The volume per atom of ZrSnPb2O6 (P4/mmm) is to be brought to 13.6 Å³, within 0.1 Å³, by choosing the pressure. LDA calculations in VASP 6.6.1 are used. Runs can be made at 0, 4, 8 and 16 GPa only.

The first run, at 8 GPa, gives 13.0 Å³.

So far the value was too low. The search moved to 4 GPa because pressure lowers the volume per atom. This run gave 13.3 Å³.

A linear estimate from the last two runs puts the target near 0.0 GPa. The closest setting is 0 GPa, which gives 13.6 Å³.

The result lies within the tolerance. No further runs were needed.

The following table summarizes the runs. Their order is the order in which they were made.

| pressure (GPa) | volume per atom (Å³) |
|---|---|
| 8 | 13.0 |
| 4 | 13.3 |
| 0 | 13.6 |